The aim was to find the pressure at which the minimum direct gap of Sr2ZrTiO6 (P4/mmm) reached 4.724 eV, within 0.010 eV. This was done with PBE0 calculations in VASP. Prior to these calculations, PBE had been used to relax the crystal structures. Runs were possible at 0, 5, 10 and 15 GPa and at no intermediate or further settings.

At 0 GPa, the first run gave 4.623 eV. Since the first run was at the limit of the range and gave too low a value, every remaining candidate lay on one side of it. The following run used 10 GPa and returned 4.799 eV.

A straight line through the last two runs reached the target at about 5.7 GPa. The nearest available setting was 5 GPa, which gave 4.718 eV. That value was close enough to 4.724 eV, and no further runs were made. In total the search took three runs.